Finding the pressure that gives Li2Te (antifluorite) the wanted Young's modulus

I want to know at which pressure the Young's modulus of Li2Te (antifluorite) comes to 49.55 GPa, within 0.40 GPa. To find out, I run PBEsol calculations in Quantum ESPRESSO. For this question, I am limited to 0, 1.5, 3 and 4.5 GPa.

My first run is at 0 GPa. The result is 45.88 GPa.

My first run used a setting at the end of the range, and its value came out too low. Only settings on one side remain, so I try 1.5 GPa next, which gives 49.64 GPa. With this I have reached 49.55 GPa within the tolerance, after two runs in all.